Protocol: setting the lattice parameter c of Sn (I4_1/amd) through the share of Sn replaced by Pb

We look for the share of Sn replaced by Pb that brings the lattice parameter c of Sn (I4_1/amd) to 3.209 Å within 0.002 Å, calculating with PBEsol+SOC in VASP 6.6.1. Calculations are available only at the following settings: 0, 25, 50, 75 and 100 %.

A first calculation at 75 % returns 3.246 Å.

The value lies above the target, and a single point does not tell the direction, so we try 25 % next and obtain 3.204 Å.

Since the results at 25 % and 75 % bracket the target, 50 % is chosen in between and yields 3.210 Å.

This value satisfies the tolerance, so the protocol stops at this point.

An exact value of 3.209 Å would, by interpolation, lie at about 45.8 %.